For Sn (diamond), we look for the biaxial strain in the (001) plane that gives a strain normal to the plane of 1.3 % (within 0.1 %). Calculations with GFN1-xTB in tblite will tell us. We can only run the calculation at a fixed set of settings. These are -1, -0.5, +0.5 and +1 %.

First try: +0.5 %. This gives −0.7 %. So far the value is too low. Since a crystal that is stretched in a plane usually gets thinner across it, the search moves to −0.5 %. That run gives 0.7 %. A linear estimate from the last two runs puts the target near −0.93 %. We take the closest setting we have, −1 %. The result is 1.3 %. The result lies within the tolerance. The search is over after three runs.

For reference, the next table repeats each run from the text above, in the sequence in which the runs were carried out.

| strain (%) | normal strain (%) |
|---|---|
| 0.5 | −0.7 |
| −0.5 | 0.7 |
| −1 | 1.3 |